For CdSnPb2Se4 (R3m), the aim is a minimum direct gap of 0.22 eV within 0.01 eV, reached by varying the strain along [0001] under uniaxial stress. The runs use vdW-DF-cx in VASP. The calculations start from structures that had already been relaxed with HSE06. Runs can be carried out at -1.6, -0.8, 0, +0.8 and +1.6 %, and at no other setting.

The opening run is made at +0.8 % and gives 0.32 eV. To learn which way to move from a value above the target, a second calculation is carried out at -0.8 %. It gives 0.25 eV. The last two runs, joined by a straight line, point to roughly -1.49 %. At -1.6 %, the closest setting that can be used, the result is 0.22 eV. This satisfies the tolerance, which concludes the search.